This memo describes a search for the strain along [010] under uniaxial stress at which NiGe (Pnma) has a volume per atom of 13.805 Å³, within 0.005 Å³. Each run is a calculation with PBE in VASP. Runs are possible at -1, 0, +1 and +2 % and at no other setting.

The search begins at 0 %. The result is 13.736 Å³. With the result too low, the choice of the next setting follows from the fact that stretching a crystal usually gives it more volume. Running +1 % gives 13.771 Å³. A straight line through the last two runs reaches the target at about +2.0 %. The nearest available setting is +2 %, which gives 13.802 Å³. The value falls within the tolerance of the target, which completes the search in three runs.